Target: minimum direct gap of 1.9 eV, tolerance 0.1 eV, among 11 crystals of three elements. Minimum direct gap is computed per candidate, using SCAN in VASP.

Volume per atom of the candidates, from earlier calculations:

```
candidate  structure  volume per atom (Å³)
MgZnS2         P-4m2                20.884
MgGeO3          Cmcm                 9.100
AlIn2Sb3       I-4m2                32.798
GaAlN2        P4/mmm                 8.814
Ta2MoO8         Cmm2                13.778
AlInAs2          R3m                25.394
GaAl3N4        P-4m2                10.621
Zn4Se3S        P-6m2                22.704
GaSbN2          P3m1                16.284
ZrHfO4          R-3m                10.736
Cd2SeS         P-4m2                26.843
```

Guide for the selection: in earlier results for crystals of three elements, volumes per atom and minimum direct gaps mostly move in opposite directions. The first crystal calculated is GaSbN2, with a minimum direct gap of 0.7 eV. This lies below the target. A crystal with a smaller volume per atom is tried next: MgGeO3, at 9.100 Å³. The result is 3.5 eV. The last two points, joined by a straight line, reach the target at volume per atom ≈ 13.205 Å³. Next Ta2MoO8 (13.778 Å³): 1.9 eV. That matches the target of 1.9 eV, so this crystal is the answer. Search closed after three runs.